Target: a mean nearest-neighbour distance of 1.9998 Å, within 0.0400 Å, among 12 crystals of space group I4/mcm. Calculations are PET-OMat-S in UPET 0.3.1, one candidate per run.

For each candidate I already have the mean atomic mass:

```
candidate,mean atomic mass (u)
Ta5SiB2,119.3
Mo2B,67.6
Y5Ni2Bi,96.4
SrMnO3,38.1
ScGaO3,32.5
CaMnO3,28.6
Mo5Ge3,87.2
GaTlTe2,132.3
MnFe4SiB2,41.0
In2Pt,141.6
MgMnO3,25.4
TiSb2,97.1
```

I go by a trend among crystals of space group I4/mcm: a higher mean atomic mass usually comes with a larger mean nearest-neighbour distance.

1. The first candidate is In2Pt, and its mean nearest-neighbour distance comes out as 2.8626 Å.
2. Too high. I moved to MnFe4SiB2, whose mean atomic mass is lower (41.0 u), and got 2.1086 Å.
3. The last two results point, along a straight line, to a mean atomic mass near 26.5 u. I ran MgMnO3, whose mean atomic mass is 25.4 u, and got 1.9568 Å.
4. The linear estimate from the last two results is a mean atomic mass of about 29.8 u. The closest remaining candidate is CaMnO3, at 28.6 u, which gives 2.0211 Å.

The result for CaMnO3, 2.0211 Å, is close enough to 1.9998 Å. That took four runs.